# Finding the share of I replaced by Cl that gives K2ReI6 (Fm-3m) the right volume per atom

Calculations with PBE in GPAW are used to track down the share of I replaced by Cl at which the volume per atom of K2ReI6 (Fm-3m) comes to 35.5 Å³, allowing a margin of 0.7 Å³. Runs are available at 0, 33.3, 50, 83.3 and 100 % and at no other settings.

A first calculation at 33.3 % yields 37.7 Å³. The result lies above the target. To find out which way to go, a second run is made at 83.3 %, and it gives 30.9 Å³.

A straight line through the last two runs reaches the target at about 49 %. The nearest available setting is 50 %, which gives 35.8 Å³. That is within the tolerance, so the search ends there, after three runs.